Calculations with LDA, performed in GPAW 26.7.0, are used to determine the biaxial strain in the (0001) plane at which GaBP2 (P3m1) attains a volume per atom of 16.11 Å³, within 0.05 Å³. Runs are restricted to the settings 0, +1.2, +2.4 and +3.6 %.

The search begins at 0 %, where the result is 15.48 Å³. At this stage the result was too low. It is known that stretching a crystal usually gives it more volume. Accordingly, the search moved to +2.4 %, where the calculated value was 16.13 Å³. This result lies within the tolerance, and the search ended. Interpolation between the runs places exactly 16.11 Å³ at about +2.33 %.